Task: determine the share of Se replaced by S for which the density of VCu3Se4 (P-43m) equals 5.11 g/cm³ to within 0.07 g/cm³, using MACE-MPA-0+D3(BJ) calculations in MACE. Restrict the search to 0, 25, 50, 75 and 100 %, since these are the only settings at which runs can be carried out.

Run 1 at 0 %: 5.59 g/cm³. The first run, at the outermost setting, gave a value that is too high. With that, the search can only move in one direction. Next comes 25 %, with a result of 5.25 g/cm³.

The last step went the right way but not far enough, so we go on to 50 %. It gives 4.88 g/cm³. Neither 25 % nor 50 % gives a result within the tolerance, although the target of 5.11 g/cm³ lies between them and no setting exists in between. The closest result is that of 25 %, namely 5.25 g/cm³. A straight line through the two results meets the target at about 34 %.

The runs described above are collected in the following table, in the order they were performed.

| share replaced (%) | density (g/cm³) |
|---|---|
| 0 | 5.59 |
| 25 | 5.25 |
| 50 | 4.88 |